For YScSi2O7 (C2), the task is to find the biaxial strain in the (001) plane at which the density comes to 3.735 g/cm³, give or take 0.006 g/cm³. The runs were done with PBEsol in ABINIT 10.8.3. Keep in mind that we can only run the calculations at 0, +1.2, +2.4 and +3.6 %, so the answer has to be one of those settings.

At 0 %, the starting point, the result is 3.776 g/cm³.

The current result is too high, and stretching a crystal usually lowers its density. Putting those two together, the next setting to try was +2.4 %. It gave 3.696 g/cm³.

Drawing a straight line through the last two results puts the target at roughly +1.2 %. The closest setting I could use is +1.2 %, and it gives 3.735 g/cm³.

That is within the tolerance, so the search stops here.